At which pressure does MgO (rock salt) reach a band gap of 5.133 eV, within 0.050 eV? This is determined by calculations with PBEsol in PySCF 2.15.1. No runs are provided outside the set 0, 5, 10 and 20 GPa.

Run 1: 0 GPa, result 4.569 eV.

Result of the first run, at an extreme setting: too low. Settings on one side are therefore excluded, and 10 GPa is run next. It gives 5.114 eV. With 5.114 eV at 10 GPa, the target of 5.133 eV is met after two runs.